Target: an in-plane stress of 3.9 GPa ± 0.4 GPa for SiGe3 (P-4m2). Setting varied: biaxial strain in the (001) plane. Method: PBEsol, run in Quantum ESPRESSO. Runs are possible only at the following settings: -3, -1.5, +1.5 and +3 %.

Starting at −3 %, the result is −4.7 GPa. −1.5 % is chosen next, because the value is too low and more stretching needs more tensile stress. It gives −2.2 GPa. A straight line through the last two runs reaches the target at about +2.2 %. The nearest available setting is +1.5 %, which gives 2.0 GPa. Drawing a straight line through the last two results puts the target near +2.9 %. The run at +3 %, the nearest setting, gives 3.7 GPa. That is within the tolerance. The search stops here, after four runs.

Summary of all runs, in chronological order:

| strain (%) | in-plane stress (GPa) |
|---|---|
| −3 | −4.7 |
| −1.5 | −2.2 |
| 1.5 | 2.0 |
| 3 | 3.7 |